At which biaxial strain in the (010) plane does the volume per atom of Na2Cu4S3 (C2/m) reach 15.750 Å³, within 0.050 Å³? Calculations with PBEsol in the unnamed plane-wave code answer this. We can compute results at -2.4, -1.2, 0, +1.2 and +2.4 %, and at no other setting.

A first run at 0 % gives 16.033 Å³. A value that is too high calls for a change of setting. Since stretching a crystal usually gives it more volume, the change went toward -2.4 %. This gave 15.507 Å³. The last two runs define a straight line. It meets the target near -1.3 %. The nearest setting we can use is -1.2 %, which gives 15.771 Å³. The value falls within the tolerance. The search took three runs in all.

The runs are collected below in the order in which they were done.

```
strain (%)  volume per atom (Å³)
0                         16.033
-2.4                      15.507
-1.2                      15.771
```